Which biaxial strain in the (0001) plane brings TiB2 (P6/mmm) to the wanted minimum optical phonon frequency

Here is how I looked for the biaxial strain in the (0001) plane that brings the minimum optical phonon frequency of TiB2 (P6/mmm) to 508.72 cm⁻¹, within 1.00 cm⁻¹. All runs used PBEsol in the unnamed code. Keep in mind that the calculations can only be done at -1, 0, +1 and +2 %.

At 0 %, the first result was 526.04 cm⁻¹.

Since the value was too high and a single run gives no direction, I tried +1 % next and got 517.66 cm⁻¹.

A straight line through the last two runs reaches the target at about +2.1 %. The nearest setting available is +2 %, which gave 508.88 cm⁻¹.

That meets the target: at +2 %, the value is 508.88 cm⁻¹. It took three runs.